For SrBi2O6 (P-31m), the strain along [11-20] under uniaxial stress giving a band gap of 2.537 eV, within 0.008 eV, was sought. The runs used HSE06 in VASP. The calculations used structures previously relaxed with r2SCAN. Runs were available for 0, +1, +2 and +3 %, and only for these.

Starting at 0 %, the calculation returned 2.701 eV. The first run used a setting at one end of the range and gave a value that was too high. The search therefore moved to the only side left and tried +2 %, which gave 2.597 eV. From the last two runs, a linear estimate placed the target near +3.2 %. Since +3 % was the closest available setting, it was used, giving 2.540 eV. The result lay within the tolerance of the target, so no further runs were made.